### Solution sheet: density of crystals that contain cobalt

The candidates are 12 crystals that contain cobalt. The goal is a density of 13.953 g/cm³, within 0.400 g/cm³. We calculate the density of one candidate after another, with PBEsol in GPAW.

For every candidate, the mean atomic mass is already available:

| candidate | structure | mean atomic mass (u) |
|---|---|---|
| TiAl5Co | P4/mmm | 34.5 |
| CoOs5 | R32 | 168.3 |
| Zr2Co2SbAs | R3m | 82.8 |
| TaCoNiIr | Pmmm | 122.7 |
| FeCoPdIr | Pmmm | 103.4 |
| FeCo2Ni2Pt3 | P4mm | 109.5 |
| Al4CoRh | P4/mmm | 45.0 |
| Ti2CoPtSi2 | P2_1/m | 67.7 |
| CoCuPt | P3m1 | 105.9 |
| CoNi2Pt3Si3 | P3m1 | 94.0 |
| TiTa2AlCo8 | P3m1 | 75.7 |
| TiTaNb2Co4 | Amm2 | 81.3 |

Earlier results for crystals that contain cobalt show that a higher mean atomic mass mostly goes with a higher density. We use this to choose. The first candidate is Ti2CoPtSi2. Its density comes out as 8.247 g/cm³. The result is below the target. We pick a crystal with a higher mean atomic mass. This is CoCuPt, at 105.9 u. It gives 13.896 g/cm³. This crystal matches the target. The search ends.